Screening crystals that contain aluminium by density

Which of 11 crystals that contain aluminium has a density of 6.19 g/cm³, within 0.20 g/cm³? The density is calculated with PET-OMat-S in UPET, one candidate at a time.

Known values of mean atomic mass for all candidates:

| candidate | structure | mean atomic mass (u) |
|---|---|---|
| Al2CoCu | P4/mmm | 44.1 |
| AlInAuAs3 | Cm | 93.9 |
| Al3Ga2As4P | I-4m2 | 55.1 |
| Al3NiCu3 | Cm | 47.2 |
| AlGaIn2BSb5 | C2 | 94.6 |
| GaAlAs2 | C222 | 61.6 |
| AlIn4Sb2P3 | Cm | 82.3 |
| Ti4AlCN4 | R3m | 28.6 |
| Al2InBi3 | P6/mmm | 132.6 |
| Al8Ge3C3 | C2/m | 33.6 |
| AlIr | R-3m | 109.6 |

Within crystals that contain aluminium, earlier results link a higher mean atomic mass to a higher density in most cases. Candidates are chosen with this in mind.

We start with AlIr: 12.62 g/cm³.

The result exceeds the target. Moving to a lower mean atomic mass, we take Ti4AlCN4 (28.6 u), which gives 4.96 g/cm³.

A straight line through the last two results puts the target at a mean atomic mass of about 41.6 u. Of the remaining crystals, Al2CoCu comes nearest (44.1 u) and gives 5.89 g/cm³.

A linear estimate from the last two results points to a mean atomic mass near 49.1 u. The closest remaining candidate is Al3NiCu3, at 47.2 u, with 6.16 g/cm³.

With this result the crystal in question is found, after four runs.